Locating a crystal of a given mean nearest-neighbour distance among crystals of space group Pmm2

Among 14 crystals of space group Pmm2, we look for a mean nearest-neighbour distance of 2.54 Å, within 0.03 Å, and run PBEsol in CP2K on one candidate at a time.

For every candidate, we know the mean atomic mass in advance, as the table shows.

```
candidate,mean atomic mass (u)
Ru2AsSe,89.01
HfTiMo2N4,59.29
ZnHg2Pd,143.25
PtIrW2,188.75
ZnPdPb2,146.55
ZnCdSeS,72.21
MnCu2SnSe4,77.08
GaInSbP,84.32
InAu3,176.43
ScInN2,46.95
HfTi2Pb3O9,69.32
ZrHf2SnO8,57.91
CuPtMo2,112.63
ZnCd2Pd,99.16
```

Earlier work on crystals of space group Pmm2 shows the mean nearest-neighbour distance mostly rising together with the mean atomic mass, so candidates with a higher mean atomic mass are expected to have a larger mean nearest-neighbour distance.

For ZnHg2Pd, the first candidate, we obtain a mean nearest-neighbour distance of 2.78 Å. Too high. The next candidate, ZnCd2Pd, has a lower mean atomic mass (99.16 u) and yields 2.78 Å. The result exceeds the target. We therefore pick HfTiMo2N4, whose mean atomic mass is lower at 59.29 u, and obtain 2.14 Å. A linear estimate from the last two results suggests a mean atomic mass of about 84.21 u. Among those left, GaInSbP is nearest, at 84.32 u. Its result is 2.53 Å. That matches the target of 2.54 Å, and the search stops after four runs.